Which strain along [0001] under uniaxial stress brings the density of SiGe3 (P-6m2) to 4.59 g/cm³, give or take 0.01 g/cm³? The calculations below, done with r2SCAN in VASP 6.6.1, settle it. As for the grid, it covers -3, -1.5, 0, +1.5 and +3 % and nothing in between, since no other settings could be run.

Starting at -3 %, the result is 4.74 g/cm³. Here the physics helps: stretching a crystal usually lowers its density. With the current value too high, the search moves to 0 %, giving 4.64 g/cm³.

Based on a straight line through the previous two runs, about +1.5 % should do it. Running at +1.5 %, the nearest option, gives 4.59 g/cm³. That is within tolerance of the target, so the search stops here.